### Locating a crystal with a set mean nearest-neighbour distance among crystals that contain carbon

Task: find which of 11 crystals that contain carbon has a mean nearest-neighbour distance of 2.1354 Å, within 0.0200 Å. The mean nearest-neighbour distance is calculated for one candidate at a time with PBEsol in VASP. The table below gives the mean atomic mass of every candidate, known in advance.

```
candidate  structure  mean atomic mass (u)
Ta2NbC3        P-6m2                  81.8
Sc2Hf3C4O        R3m                  68.9
HfNbSiC          R3m                  77.9
Na3LiC2O6         Cm                  16.3
Hf2Mo2CN3      P-6m2                  75.4
NbWPC           Pmma                  79.9
TaVCN         Pmn2_1                  64.5
Hf2AlC          Imm2                  99.0
Hf6CO           P312                 137.4
Si3GeSnC3       Pmm2                  39.0
Lu2C3          I-43d                  77.2
```

Among crystals that contain carbon, a higher mean atomic mass has mostly gone with a larger mean nearest-neighbour distance in earlier results, and the search uses this to choose the next candidate. Run 1: Hf2Mo2CN3, 2.2214 Å. Above target. The next candidate, TaVCN, has a lower mean atomic mass of 64.5 u and returns 2.1262 Å. The search ends with TaVCN, which gives 2.1262 Å. Two runs were needed.